**A target Debye temperature among crystals of space group P1**

Which of 8 crystals of space group P1 has a Debye temperature of 219.3 K, within 10.0 K, is settled here by calculating the candidates one after another with PET-OMat-S in UPET.

From earlier calculations, the volume per atom is available for every candidate. These values appear in the table that follows.

| candidate | volume per atom (Å³) |
|---|---|
| Mg4ZrSi2SnN8 | 12.56 |
| Hg4TeSeS2 | 30.28 |
| Si3Ge2Sn2PbC4 | 17.22 |
| Si20Ge2SnPb | 21.88 |
| CuAg2HgAs2S6 | 22.40 |
| Zn4Hg5Te6S3 | 30.15 |
| Li2AlGa2Ge | 17.85 |
| Ni2PtRuSi2Ge2 | 14.17 |

As earlier results for crystals of space group P1 show, those with a larger volume per atom tend to have a lower Debye temperature, which serves as a guide in choosing candidates.

First, Hg4TeSeS2 is calculated, giving a Debye temperature of 146.2 K. Since the value is too low, a crystal with a smaller volume per atom is chosen next. This is Zn4Hg5Te6S3, with 30.15 Å³, and it gives 171.4 K. Too low a result points to a smaller volume per atom, and Si20Ge2SnPb, at 21.88 Å³, is calculated next, yielding 462.7 K. Next comes CuAg2HgAs2S6, chosen for its larger volume per atom of 22.40 Å³ because the last result was too high, and it yields 197.8 K. After four runs, the search ends without a match. Going by the results so far and the rule that guided the search, the wanted crystal should have a volume per atom between 21.88 Å³ and 22.40 Å³, yet none of the untried candidates falls in that range. The closest result was that of CuAg2HgAs2S6, with 197.8 K.